We search 10 crystals of space group Pmn2_1 for a volume per atom of 11.586 Å³, allowing 0.400 Å³. One candidate at a time is calculated with PBEsol in the unnamed code.

For all candidates, the mean atomic mass is known in advance:

```
candidate   mean atomic mass (u)
Ti2NiPtSi2                    68
ZnHgSe2                      106
NbWC                          96
FeSbTeC                       79
VWO5                          45
MnCo2MoP2                     55
ZrHfN                         95
YScO3                         36
YTaO4                         56
Pt2SiGe                      123
```

Earlier results for crystals of space group Pmn2_1 show that those with a higher mean atomic mass mostly have a larger volume per atom. This guides the choice of the next candidate. The first candidate is ZnHgSe2, with a volume per atom of 25.347 Å³. This is too high, so the next candidate has a lower mean atomic mass: YScO3, at 36 u. It gives 11.431 Å³. The match is within the tolerance, so the search over crystals is complete.